# Finding the pressure that gives Mg2Sn (antifluorite) the density we want

Here is how I looked for the pressure that brings the density of Mg2Sn (antifluorite) to 3.593 g/cm³, within 0.010 g/cm³. All runs used CHGNet 0.3.0 in the chgnet package. The setup allows runs at 0, 1, 2 and 3 GPa, but not at any other setting.

First I tried 3 GPa and got 3.723 g/cm³. With the current value too high, and given that pressure raises the density, the sensible next step was 1 GPa. It produced 3.599 g/cm³. Since that falls inside the tolerance, no further runs were needed. In total it took two runs.